## Search over isotropic strain for a wanted energy above the undeformed crystal of ZnSiP2 (chalcopyrite)

Calculations with PBEsol in the unnamed plane-wave code were used to find the isotropic strain at which ZnSiP2 (chalcopyrite) has an energy above the undeformed crystal of 50 meV/atom, within 2 meV/atom. No runs can be made at settings other than -3, -2.25, -1.5 and −0.75 %.

The first run, at −2.25 %, gave 27 meV/atom. Because the result so far was too low and the energy rises as the crystal is deformed further, −3 % was chosen next. It gave 49 meV/atom. The tolerance is met by this value, so the search was concluded.